For CsCl (rock salt), we look for the biaxial strain in the (001) plane that brings the birefringence to -0.013, within 0.001. Each run uses PBEsol in VASP 6.6.1. We can only run calculations at -2, -1, 0, +1 and +2 %, so those are the settings we have to work with.

The first run, at 0 %, gives 0.000. We need a lower value but can't tell the direction from one run, so we check +1 %. It gives 0.006. Fitting a straight line to the last two results, we land at roughly -2.2 %. The closest setting is -2 %, and there we get -0.013. That falls inside the tolerance around the target, and we are done after three runs.